The task: find the pressure at which Si4GeC3 (P3m1) has a lattice parameter a of 3.044 Å, to within 0.001 Å. Each run is a rev-vdW-DF2 calculation in VASP. Only the settings 0, 1.5, 3 and 4.5 GPa are available for runs.

The first run, at 4.5 GPa, gives 3.016 Å. The current value is too low. Since pressure usually shortens the lattice parameters, we choose 3 GPa, and the result is 3.024 Å. A straight line through the last two runs reaches the target at about -0.8 GPa. The nearest available setting is 0 GPa, which gives 3.044 Å. This is within the tolerance, so the search stops here.